Which of 10 bismuth-doped crystals that contain sulfur has a substitution energy of 1.3 eV, within 0.2 eV? We calculate the substitution energy candidate by candidate with r2SCAN+D3(BJ) in VASP.

The table below lists the change in volume per atom of each candidate from earlier calculations.

```
candidate  crystal structure                      defect  change in volume (%)
GeSnSe3S                P3m1  Bi-doped, cell of 24 atoms                  4.27
TiS2               CdI2 type  Bi-doped, cell of 27 atoms                  3.58
TaWS4                  P-6m2  Bi-doped, cell of 24 atoms                  4.20
WMo3S8                  Imm2  Bi-doped, cell of 24 atoms                  5.49
Mo2TeS3                 P3m1  Bi-doped, cell of 24 atoms                  0.16
TiMoSeS3                P3m1  Bi-doped, cell of 24 atoms                  3.70
WMo3Se2S6               Pmm2  Bi-doped, cell of 24 atoms                  2.70
WMoSeS3                 P3m1  Bi-doped, cell of 24 atoms                  5.47
Sn4SeS7                   Pm  Bi-doped, cell of 24 atoms                  1.37
MoSnS4                 P-6m2  Bi-doped, cell of 24 atoms                  1.35
```

For bismuth-doped crystals that contain sulfur, earlier results link a larger change in volume per atom with a higher substitution energy in most cases. The next choice relies on this. The first candidate is Bi-doped WMo3S8, and its substitution energy comes out as 6.7 eV. This is too high, so we take a crystal with a smaller change in volume per atom next: Bi-doped Sn4SeS7, whose change in volume per atom is 1.37 %. It gives 1.4 eV. With its value inside the tolerance around the target of 1.3 eV, this crystal completes the search after two runs.